To identify which of 11 films with (11-20) faces that contain nitrogen has a surface energy of 0.889 J/m² within 0.070 J/m², we calculate the candidates one at a time with LDA in Quantum ESPRESSO.

We collect the mean nearest-neighbour distance of the candidates, taken from earlier calculations, in the following table.

```
candidate       crystal structure   film  mean nearest-neighbour distance (Å)
TiWCN(11-20)                 P3m1  8.6 Å                               2.0599
TaNbN2(11-20)               P-6m2  4.4 Å                               2.0822
B2PN(11-20)                   R3m  7.2 Å                               1.6197
ScAlN2(11-20)                 R3m  6.5 Å                               1.8805
Nb2N(11-20)                 P-31m  5.2 Å                               2.0598
WMoN2(11-20)             P6_3/mmc  5.6 Å                               2.0579
TiMoN2(11-20)               P-6m2  7.1 Å                               2.0143
Ti2CN(11-20)                 R-3m  4.5 Å                               2.0524
YScAlN3(11-20)               P3m1  4.7 Å                               2.0371
TiVCN(11-20)                  R3m  5.8 Å                               1.9369
HfMoCN(11-20)                P3m1  8.8 Å                               2.0924
```

For films with (11-20) faces that contain nitrogen, earlier results link a larger mean nearest-neighbour distance to a higher surface energy in most cases, which directs the search.

The search begins with WMoN2(11-20), which yields 2.737 J/m². To bring the value down, we select ScAlN2(11-20), whose mean nearest-neighbour distance of 1.8805 Å is smaller, and obtain 1.739 J/m². This is too high, so we turn to a crystal with a smaller mean nearest-neighbour distance: B2PN(11-20), with 1.6197 Å, gives 0.899 J/m². This crystal therefore matches the target of 0.889 J/m², and the search stops after three runs.